**Finding the strain along [100] under uniaxial stress at which KTlO (C2/m) reaches a target density**

To answer at which strain along [100] under uniaxial stress the density of KTlO (C2/m) reaches 6.069 g/cm³ within 0.005 g/cm³, runs with N12 in VASP are carried out. Within this work, runs are possible at -0.8, 0, +0.8 and +1.6 % and at no other settings.

The first run, at 0 %, gives 6.039 g/cm³. It is known that stretching a crystal usually lowers its density. With the present value too low, the next run therefore uses −0.8 %, which yields 6.069 g/cm³. This is within the tolerance, so the search ends here.